Using VASP and PBEsol, we look for the biaxial strain in the (0001) plane at which the calculated volume per atom of TiCrSiN (R3m) equals 11.574 Å³, allowing a deviation of 0.030 Å³. For this task, the runs have been set up at -2, -1, 0, +1 and +2 % and at no other settings.

A first run at 0 % gives a value of 11.315 Å³. Since the value is too low and stretching a crystal usually gives it more volume, there is no need to test settings on the other side. The next run, at +2 %, produces 11.576 Å³. The result is within the accepted tolerance, so we can stop.